Using PET-MAD-S 1.6 in UPET, we calculate the mean nearest-neighbour distance of AlIn3P4 (Amm2) at several values of the strain along [010] under uniaxial stress until it reaches 2.471 Å, within 0.001 Å. Calculations are available only at -2, -1, 0, +1 and +2 %, so the answer has to be chosen from among these settings.

The search opens with a run at 0 %, which gives 2.461 Å. The result up to now is too low. It is known that stretching a crystal usually moves its atoms apart, so the setting should be changed in that sense, and we therefore try +1 %, obtaining 2.466 Å.

Taking the last two runs as points on a straight line puts the target at roughly +2.0 %. Running at +2 %, as near to that as the settings allow, gives 2.470 Å. Since this lies within the tolerance of the target value, we stop here, having made three runs in total.

The following table gathers the runs from the steps above, kept in the sequence in which they were made.

\begin{tabular}{lr}
\hline
strain (\%) & mean nearest-neighbour distance (Å) \\
\hline
0 & 2.461 \\
1 & 2.466 \\
2 & 2.470 \\
\hline
\end{tabular}